# Matching a required band gap within a set of crystals of 5 elements

We are looking for a band gap of 2.543 eV, within 0.100 eV, among 15 crystals of 5 elements. The band gap is calculated for one crystal at a time, with LDA in CP2K 2026.2. The atomic positions and cell shapes were taken from a relaxation with r2SCAN. Each candidate's mean atomic mass is known in advance and listed here.

<table>
<tr><th>candidate</th><th>structure</th><th>mean atomic mass (u)</th></tr>
<tr><td>LaYSc3BiO9</td><td>Cm</td><td>48</td></tr>
<tr><td>Al2Ga3InSb4As2</td><td>C2</td><td>85</td></tr>
<tr><td>Al2GaIn5Sb2P6</td><td>Pm</td><td>70</td></tr>
<tr><td>RbCdCO3F</td><td>P-6m2</td><td>40</td></tr>
<tr><td>K2Na2H4SeS3</td><td>Cm</td><td>25</td></tr>
<tr><td>K2Na2IClO</td><td>I4mm</td><td>43</td></tr>
<tr><td>Cs2CdSeSO6</td><td>R3m</td><td>53</td></tr>
<tr><td>Mg3Zn3TeSe3S2</td><td>Pm</td><td>58</td></tr>
<tr><td>Sc3Al3GaBN8</td><td>Pm</td><td>26</td></tr>
<tr><td>Al2GaInSbAs3</td><td>Cm</td><td>73</td></tr>
<tr><td>K4Na4I3ClO2</td><td>Amm2</td><td>50</td></tr>
<tr><td>AlGa2Cd3Bi3Te3</td><td>Cm</td><td>126</td></tr>
<tr><td>AlGaInSb2As</td><td>C222</td><td>88</td></tr>
<tr><td>Cs4GeSnICl11</td><td>Cm</td><td>69</td></tr>
<tr><td>Sc2Al3InCd3O12</td><td>Cm</td><td>39</td></tr>
</table>

This trend holds for crystals of 5 elements in earlier results: a higher mean atomic mass mostly comes with a smaller band gap. It helps us decide which candidate to try.

1. The first candidate is AlGa2Cd3Bi3Te3. Its band gap comes out as 0.000 eV.
2. This is too low, so a crystal with a lower mean atomic mass is chosen next: Mg3Zn3TeSe3S2, with a mean atomic mass of 58 u. It gives 0.947 eV.
3. Being below the target, the result points to a lower mean atomic mass. For K2Na2H4SeS3 (mean atomic mass 25 u), the calculation gave 2.497 eV.

The result is close enough, so the search can stop here with this crystal.